### Determination of the pressure at which WMo3Se2S6 (Cm) attains a target lattice parameter c

The question addressed was at which pressure the lattice parameter c of WMo3Se2S6 (Cm) attains 5.40 Å, within 0.01 Å. It was answered by LDA calculations performed with SIESTA. Calculations can be performed only at the following settings: 0, 1.5, 3 and 6 GPa.

A first calculation was made at 0 GPa, yielding 5.47 Å.
A value that is too high has been obtained up to this point. Since pressure usually shortens the lattice parameters, the setting 3 GPa is selected next, and the result is 5.43 Å.
A straight line through the last two runs reaches the target at about 5.2 GPa. The nearest available setting, 6 GPa, was used next and gave 5.39 Å.
This lies within the tolerance, and the search is ended.

The runs are summarized below in chronological order.

| pressure (GPa) | c (Å) |
|---|---|
| 0 | 5.47 |
| 3 | 5.43 |
| 6 | 5.39 |